# Finding the biaxial strain in the (100) plane that gives TaNbRu2 (P4/mmm) a chosen in-plane stress

Task: find the biaxial strain in the (100) plane that brings the in-plane stress of TaNbRu2 (P4/mmm) to −5.03 GPa. The result may deviate by 1.00 GPa. We compute with PET-OMat-S in UPET. The search is limited to the settings -3, -1.5, +1.5 and +3 %.

A run at +1.5 % comes first. It returns 5.38 GPa. The value so far is too high. We know that more stretching needs more tensile stress. The next setting is therefore −1.5 %. It gives −5.31 GPa. This is close enough. The search is complete after two runs. An interpolation between the runs puts exactly −5.03 GPa at about −1.42 %.